# Which of the crystals of space group I-4 has the wanted band gap?

Using RPBE in Quantum ESPRESSO, we calculate the band gap of 11 crystals of space group I-4 one at a time until one reaches 1.1 eV, within 0.1 eV. All structures here are relaxed beforehand with PBEsol. We already know the mean atomic mass of every candidate, as the table shows.

| candidate | mean atomic mass (u) |
|---|---|
| SiGeSn2O8 | 38.84 |
| Zr2SiGeO8 | 34.26 |
| HfZnCu2Se4 | 85.86 |
| TiZnCu2Se4 | 69.53 |
| Ag2HgGeS4 | 77.15 |
| BaSrHfTiO6 | 54.73 |
| YV2BiO8 | 43.98 |
| Hf2SiGeO8 | 48.81 |
| YV2InO8 | 36.13 |
| ZnAg2GeS4 | 60.25 |
| HfSiGeSnO8 | 43.83 |

Earlier results on crystals of space group I-4 point to a trend: where the mean atomic mass is higher, the band gap is mostly smaller. This trend guides the choice. For Zr2SiGeO8, our first candidate, the band gap is 4.2 eV. Since the value lies above the target, we move to a higher mean atomic mass and take TiZnCu2Se4, at 69.53 u. It yields 0.6 eV. Linear estimate: a mean atomic mass of about 64.63 u. Among the remaining crystals, ZnAg2GeS4 (60.25 u) comes nearest, and its result is 1.0 eV. That value matches the target, 1.1 eV, and the search ends after three runs.